## The pressure required for a chosen lattice parameter a in Mg2SeS (P3m1)

At which pressure does the lattice parameter a of Mg2SeS (P3m1) come to 4.1162 Å, to within 0.0030 Å? We answer this question with PBEsol calculations in SIESTA. The search is restricted to the settings at which runs can be performed, namely 0, 1, 2 and 4 GPa.

At 0 GPa, the initial run gives 4.1586 Å. Because pressure usually shortens the lattice parameters, a result that is too high tells us on which side of the current setting to look. The next run uses 1 GPa and yields 4.1368 Å. A linear estimate from the last two results places the target near 1.9 GPa. We therefore run at 2 GPa, the nearest setting available, and obtain 4.1168 Å. This agrees with the target within the tolerance, and the search concludes.

The following table gathers the runs just described, arranged in the order in which they were performed.

```
pressure (GPa),a (Å)
0,4.1586
1,4.1368
2,4.1168
```